**Matching a wanted maximum zone-centre phonon frequency without LO shift among crystals of two elements**

We look among 14 crystals of two elements for a maximum zone-centre phonon frequency without LO shift of 538.0 cm⁻¹, within 40.0 cm⁻¹. The maximum zone-centre phonon frequency without LO shift is computed for a single candidate at a time, using MACE-MPA-0+D3(BJ) in MACE.

Earlier calculations supply one number per candidate: its mean nearest-neighbour distance. The table gives these numbers.

```
candidate    structure  mean nearest-neighbour distance (Å)
GaN           wurtzite                                1.948
MgO          rock salt                                2.105
SnO2          I4_1/amd                                2.064
SiO2             I-42d                                1.626
BN            wurtzite                                1.553
HgSe            P3_221                                2.570
CdTe          wurtzite                                2.835
BSb        zinc blende                                2.280
Bi2Te3            R-3m                                3.105
CdSe          wurtzite                                2.657
GaSe               R3m                                2.449
HgO             P3_221                                2.077
InTe               R3m                                2.815
GaS           P6_3/mmc                                2.339
```

Among crystals of two elements, a larger mean nearest-neighbour distance mostly goes with a lower maximum zone-centre phonon frequency without LO shift, according to earlier results. The search uses this to pick the next candidate.

For GaS, the first candidate, the maximum zone-centre phonon frequency without LO shift is 356.4 cm⁻¹. The result is below the target. We turn to a crystal with a smaller mean nearest-neighbour distance: SnO2, at 2.064 Å. Its result is 645.6 cm⁻¹. A linear estimate puts the ideal mean nearest-neighbour distance at about 2.166 Å. Among those left, MgO is nearest with 2.105 Å. It gives 362.1 cm⁻¹. To bring the value up, we need a smaller mean nearest-neighbour distance. HgO has 2.077 Å and gives 553.1 cm⁻¹. So the search has found its crystal. It took four runs.